## How I found the strain along [100] under uniaxial stress for a chosen minimum direct gap in Sn4SeS3 (Imm2)

Here the goal is a minimum direct gap of 0.297 eV for Sn4SeS3 (Imm2), to within 0.010 eV, by adjusting the strain along [100] under uniaxial stress. I did the calculations with rev-vdW-DF2 in Quantum ESPRESSO. I can only run the calculations at -3, -2, -1 and 0 %, so the answer has to come from one of those settings.

At 0 % the first calculation gives 0.512 eV. With the first run placed at one end of the range of settings and its result too high, all remaining candidates lie on a single side. Among them, −2 % comes next, and it gives 0.378 eV.

From a linear estimate on the last two runs, the target should be at about −3.2 %. I went with −3 %, the nearest option, and it gives 0.293 eV. That is within the tolerance, so I stopped there.